The task is to identify, among 10 crystals of four elements, a crystal whose minimum optical phonon frequency equals 33.7 cm⁻¹ within 2.0 cm⁻¹. Calculations are performed with r2SCAN in the unnamed plane-wave code for one candidate at a time.

The starting point is the bulk modulus of the candidates, taken from earlier calculations and given in the following table.

| candidate | bulk modulus (GPa) |
|---|---|
| Zr2HfTaN4 (P-6m2) | 284.70 |
| GaIn2As2P (P3m1) | 63.94 |
| K3PSe2S2 (Fmm2) | 18.13 |
| K3NaSe2O8 (P-3m1) | 34.29 |
| Sr2Ca2Sb2O (Imm2) | 43.64 |
| BaMg2Hg3O6 (C2/m) | 79.94 |
| MgZr4ZnO10 (Amm2) | 157.46 |
| HfTaNb2N4 (P-6m2) | 322.40 |
| Al3AsPN (P3m1) | 99.34 |
| GaIn5SbAs5 (P3m1) | 55.24 |

Among crystals of four elements, a higher bulk modulus has in earlier results mostly gone together with a higher minimum optical phonon frequency. The search uses this to decide which candidate to try. The search starts with GaIn5SbAs5, whose minimum optical phonon frequency is calculated to be 26.1 cm⁻¹. The result is below the target, so we continue with Al3AsPN, a candidate with a higher bulk modulus (99.34 GPa), and obtain 80.5 cm⁻¹. The straight line through the last two results hits the target near 61.40 GPa in bulk modulus. Of the crystals left, GaIn2As2P is nearest, with 63.94 GPa. It comes out at 32.0 cm⁻¹. This lies within the tolerance around the target of 33.7 cm⁻¹, so this crystal is the one sought, found after three runs.